The question here is which of 13 films with (11-20) faces has an ionisation energy of 4.96 eV, within 0.06 eV. I calculated the ionisation energy for one candidate at a time with PBE in the unnamed plane-wave code. Earlier calculations give the band gap for every candidate, as shown below.

```
candidate           crystal structure             film  band gap (eV)
Zn3CdS4(11-20)                   P3m1            9.8 Å          2.160
MgZnSeS(11-20)                   P3m1            6.0 Å          2.665
Si3Ge2SnC2(11-20)                P3m1            3.6 Å          0.744
ZnHg2SeS2(11-20)                 P3m1            4.2 Å          1.550
Al3As2P(11-20)                   P3m1           10.0 Å          0.881
BaSrO2(11-20)                    R-3m            7.6 Å          1.718
ZnSiN2(11-20)                    P3m1           13.8 Å          0.871
Ga3InP4(11-20)                   P3m1            4.0 Å          1.962
GeSn3(11-20)                     P3m1  6.8 Å, H-capped          1.181
MgO(11-20)                   wurtzite            6.6 Å          3.063
Be3CdTe2S2(11-20)                 R3m            9.8 Å          1.781
GeSnTeSe(11-20)                   R3m            6.4 Å          0.554
Zn3Cd2Te2S3(11-20)                R3m            6.3 Å          1.701
```

For films with (11-20) faces, earlier results indicate that the ionisation energy is mostly higher where the band gap is larger. I chose the candidates accordingly. A first calculation for Al3As2P(11-20) gave 5.43 eV. The value was too high. Si3Ge2SnC2(11-20) has a smaller band gap (0.744 eV) and gave 4.67 eV. As the result was below the target, the next candidate needed a larger band gap. ZnSiN2(11-20), with 0.871 eV, gave 4.95 eV. Its value matches the target of 4.96 eV within the tolerance, so this is the crystal I was looking for.